**Searching among crystals of four elements for a prescribed shear modulus**

Among 11 crystals of four elements, we seek one whose shear modulus is 195.14 GPa within 4.00 GPa, calculating candidates one by one with PET-OMat-S in UPET.

From earlier work, the mean nearest-neighbour distance is available for each of the candidates, and is collected in the following table.

| candidate | structure | mean nearest-neighbour distance (Å) |
|---|---|---|
| Al2GaIn2Sb5 | Imm2 | 2.7311 |
| AgAuPdSn | Pm | 2.8544 |
| Fe2Ni4PdPt | Pmm2 | 2.5379 |
| Ti2TaCrC2 | P6_3/mmc | 2.2419 |
| CoPtRuSi6 | P-3m1 | 2.3678 |
| ZrTiSiN | R3m | 2.2951 |
| CrMoCN | P3m1 | 2.0909 |
| Mg2Cd3SeS4 | R3m | 2.5364 |
| Ti4Al3CoCu8 | P4/mmm | 2.5686 |
| Ta2Mo8Si3Ge3 | C2 | 2.5524 |
| YSc3Pt4Bi4 | P-43m | 2.8341 |

Earlier results for crystals of four elements show that those with a larger mean nearest-neighbour distance mostly have a lower shear modulus, and this guides the choice of candidate.

1. For Fe2Ni4PdPt, the first crystal calculated, the shear modulus is 85.42 GPa.
2. As the result falls short of the target, the next candidate should have a smaller mean nearest-neighbour distance. CrMoCN, with 2.0909 Å, yields 195.74 GPa.

As the value lies within the tolerance of the target, this crystal is the one sought, found after two runs.